### Screening crystals that contain lanthanum for a target formation energy

The aim is to find which of 12 crystals that contain lanthanum has a formation energy of -2.09 eV/atom, to within 0.09 eV/atom. The formation energy is calculated for one candidate at a time with PBEsol in VASP.

The volume per atom of each candidate, known from earlier calculations, is listed below.

```
candidate    structure  volume per atom (Å³)
LaTaPb2O6         C2/m                  15.3
La2MnCoSiGe       Pmm2                  19.6
La2TiInO6       P4/mmm                  13.0
La2MoO6          I-42m                  16.2
LaVGe4            F222                  19.0
LaYN2           P4/mmm                  16.3
LaZnSi        P6_3/mmc                  21.7
La2GaNi2As        Imm2                  20.4
La2YAlO6           R-3                  12.9
La3PbAs3S        P-6m2                  32.6
LaVPb2O6          Pmm2                  16.4
KLaTe2            R-3m                  37.7
```

In earlier results for crystals that contain lanthanum, those with a larger volume per atom have mostly had a higher formation energy. This trend, which holds for crystals that contain lanthanum, is used to guide the choice. Starting with KLaTe2, the result is -1.45 eV/atom. Since this lies above the target, the next candidate is La3PbAs3S, with a smaller volume per atom of 32.6 Å³. It gives -0.99 eV/atom. La3PbAs3S goes against the expected trend, moving the result away from the target. Other factors besides the volume per atom must matter. As the result is too high, the search moves to a smaller volume per atom, choosing LaZnSi (21.7 Å³). This gives -0.67 eV/atom. For LaZnSi the result moves away from the target, which shows that the volume per atom does not decide everything. As the result is too high, the search moves to a smaller volume per atom, choosing La2YAlO6 (12.9 Å³). This gives -3.45 eV/atom. Drawing a straight line through the two latest results gives a volume per atom of about 17.2 Å³. LaVPb2O6, with 16.4 Å³, is the nearest of those remaining and gives -2.14 eV/atom. With this result the crystal sought has been found, and the search ends.